Using rev-vdW-DF2 in CP2K, I searched for the thickness of a film with (010) faces at which SrAgBiSe3 (P2_1/m) has an electron affinity of 4.00 eV, within 0.02 eV. Structures came from an earlier relaxation with HSE06. Runs were only possible at 4.2, 6.3, 8.4 and 10.4 Å, so the answer is limited to those points.

A first run at 10.4 Å yields 4.15 eV.

With the first run at the end of the range already too high, the search could only move one way. Running 6.3 Å gave 3.99 eV.

Close enough: the result is within tolerance, and two runs were needed in total.